This section searches 9 films with (11-20) faces that contain germanium for a density of states near the Fermi level of 0.59 states/eV per atom, with a tolerance of 0.03 states/eV per atom. The calculations use PBEsol in GPAW 26.7.0 and proceed candidate by candidate. Earlier calculations give the mean nearest-neighbour distance of every candidate. These values are collected in the following table.

```
candidate          crystal structure   film  mean nearest-neighbour distance (Å)
Be2GaCo4Ge(11-20)               R-3m  3.8 Å                               2.2893
VGaGe2(11-20)                   P3m1  4.1 Å                               2.4760
Ge5C(11-20)                     P3m1  5.7 Å                               2.2089
YAl2Ge2(11-20)                 P-3m1  8.5 Å                               2.6103
Si3Ge3C2(11-20)                 P3m1  6.7 Å                               2.0381
SiGe5C2(11-20)                  P3m1  5.4 Å                               2.0964
Ti2SiGe(11-20)                 P-6m2  5.2 Å                               2.5122
ZnGeAsP(11-20)                   R3m  5.9 Å                               2.3198
CoNiSi3Ge(11-20)                 R3m  3.8 Å                               2.2979
```

Among films with (11-20) faces that contain germanium, a larger mean nearest-neighbour distance has mostly gone with a higher density of states near the Fermi level in earlier results. The search uses this to choose among the candidates.

Starting with Ge5C(11-20), we obtain 0.36 states/eV per atom.

The value lies below the target. A larger mean nearest-neighbour distance is called for, and ZnGeAsP(11-20), at 2.3198 Å, gives 0.29 states/eV per atom.

Contrary to the rule of thumb, ZnGeAsP(11-20) takes the result further from the target. Other factors besides the mean nearest-neighbour distance must play a part. We go on. The next candidate, VGaGe2(11-20), has a larger mean nearest-neighbour distance of 2.4760 Å, since the last result was too low. It gives 0.57 states/eV per atom.

This lies within the tolerance. This crystal is the one that was sought.